The aim is to find, among 11 crystals of two elements, a crystal whose band gap is 3.304 eV to within 0.100 eV. Each candidate is calculated in turn with LDA using PySCF. The crystal structures were relaxed beforehand with r2SCAN.

Below are the candidates together with their mean atomic mass, which is known already.

| candidate | structure | mean atomic mass (u) |
|---|---|---|
| In3Ag2 | P-3m1 | 112.04 |
| NbP | I4_1md | 61.94 |
| Rb2Te | antifluorite | 99.51 |
| V3Sn | Pm-3n | 67.88 |
| LiF | CsCl type | 12.97 |
| MoSi2 | I4/mmm | 50.71 |
| SiC | P3m1 | 20.05 |
| Li2Se | antifluorite | 30.95 |
| LaP | NiAs type | 84.94 |
| Rb2Se | antifluorite | 83.30 |
| Rb2S | antifluorite | 67.67 |

Earlier results for crystals of two elements show that those with a higher mean atomic mass mostly have a smaller band gap, which helps guide the choice of the next candidate. First up is LaP, with a result of 0.000 eV. Being too low, this calls for a candidate with a mean atomic mass that is lower. Li2Se, at 30.95 u, gives 3.240 eV. This is the crystal we were looking for, so the search stops here.